We search 9 crystals of the NiAs type for a Fermi velocity of 3.513 ×10⁵ m/s, within 0.300 ×10⁵ m/s, calculating one candidate after another with optB88-vdW as implemented in VASP. All calculations start from structures that had already been relaxed with PBE.

For guidance, the table below gives the known mean atomic mass of every candidate.

```json
[
  {"candidate": "NbN", "mean atomic mass (u)": 53.46},
  {"candidate": "CrAs", "mean atomic mass (u)": 63.46},
  {"candidate": "CrSb", "mean atomic mass (u)": 86.88},
  {"candidate": "CoSn", "mean atomic mass (u)": 88.82},
  {"candidate": "AuSn", "mean atomic mass (u)": 157.84},
  {"candidate": "PtSn", "mean atomic mass (u)": 156.90},
  {"candidate": "CuSn", "mean atomic mass (u)": 91.13},
  {"candidate": "CrP", "mean atomic mass (u)": 41.48},
  {"candidate": "RhSn", "mean atomic mass (u)": 110.81}
]
```

For crystals of the NiAs type, a higher mean atomic mass has mostly gone along with a higher Fermi velocity in earlier results. That trend guides which candidate to try. First up is NbN, which gives 4.457 ×10⁵ m/s. With the result above the target, we try CrP, whose mean atomic mass of 41.48 u is lower. Its result is 3.368 ×10⁵ m/s. That makes it the crystal the search was after, and it ends after two runs.